# Finding a crystal with a chosen density of states near the Fermi level among crystals of four elements

Which of these 13 crystals of four elements has a density of states near the Fermi level of 0.278 states/eV per atom, within 0.010 states/eV per atom? We find out by running LDA+SOC in GPAW on one candidate at a time. We take the crystal structures as relaxed beforehand with rev-vdW-DF2, and compute everything here on top of them. For each candidate, the mean atomic mass is already known. Here it is:

| candidate | structure | mean atomic mass (u) |
|---|---|---|
| TaMoTe2Se2 | P-6m2 | 115.01 |
| NbWSe3S | P3m1 | 90.95 |
| LiTaAuBr6 | R3 | 96.03 |
| ReWTeSe3 | P3m1 | 122.43 |
| GaGe2SbTe5 | P3m1 | 108.30 |
| GaInSbCl | P3m1 | 85.44 |
| GaBAsN | P3m1 | 42.37 |
| Al2CuGeSe5 | P3m1 | 65.00 |
| TaWTe3S | P3m1 | 129.94 |
| In2B2AsN3 | P-6m2 | 46.03 |
| TaMoTe3S | P3m1 | 115.29 |
| LiTaAuCl6 | R3 | 66.40 |
| NbReSe3S | P3m1 | 91.35 |

For crystals of four elements, earlier results tell us something useful: when the mean atomic mass is higher, the density of states near the Fermi level is mostly higher too. So we let the mean atomic mass steer the search.

We begin with LiTaAuBr6 and get 0.626 states/eV per atom. Since we're above the target, we try GaBAsN, with its lower mean atomic mass of 42.37 u. It gives 0.214 states/eV per atom. A straight line through the last two results puts the target at a mean atomic mass of about 50.71 u. Of the crystals left, In2B2AsN3 comes nearest, at 46.03 u, and gives 0.276 states/eV per atom. Here we find it: this is the crystal we are after.